## A scan over the pressure to reach a wanted change in volume per atom for LiZr2BiSe6 (Pmm2)

For LiZr2BiSe6 (Pmm2), we look for the pressure at which the change in volume per atom comes to -4.3 % within 0.2 %. All runs use PBEsol and are done in VASP. Runs can be done at 0.5, 1, 1.5 and 2 GPa, but not at any setting in between or beyond.

The first run, at 0.5 GPa, gives -1.2 %. The first run used the setting at one end of the range, and its value came out too high. That leaves only settings on one side, so the next run uses 1.5 GPa. It gives -3.2 %. A straight line through the last two runs reaches the target at about 2.05 GPa. The nearest available setting is 2 GPa, which gives -4.2 %. With -4.2 % at 2 GPa, the target of -4.3 % is met after three runs.